The elastic constant C13 of 10 crystals that contain beryllium is calculated one candidate after another with PBE in VASP 6.6.1, until one is within 1.00 GPa of 27.99 GPa. The table below lists the mean nearest-neighbour distance of each candidate, taken from earlier calculations.

```
candidate    structure  mean nearest-neighbour distance (Å)
Zn4BeSe5         I-4m2                               2.4215
LiBeBi        P6_3/mmc                               2.6916
BeCd2Te2Se        P3m1                               2.5520
ZnBeS2           P-4m2                               2.1936
BeSe          wurtzite                               2.2417
BeTe          wurtzite                               2.4513
Be2HgTe2Se       I-4m2                               2.4670
MgBeSe2         P6_3mc                               2.3301
Mg2BeCd2Te5        R3m                               2.7199
BaBe3O4          P-62c                               1.7441
```

Among crystals that contain beryllium, a larger mean nearest-neighbour distance has mostly gone together with a lower elastic constant C13 in earlier results, and the choice was made accordingly.

The first calculation is for BaBe3O4 and gives 56.30 GPa.

Because the result is too high, BeSe is calculated next, as its mean nearest-neighbour distance of 2.2417 Å is larger. It gives 28.45 GPa.

The result matches the target of 27.99 GPa, so this is the crystal sought. The search took two runs.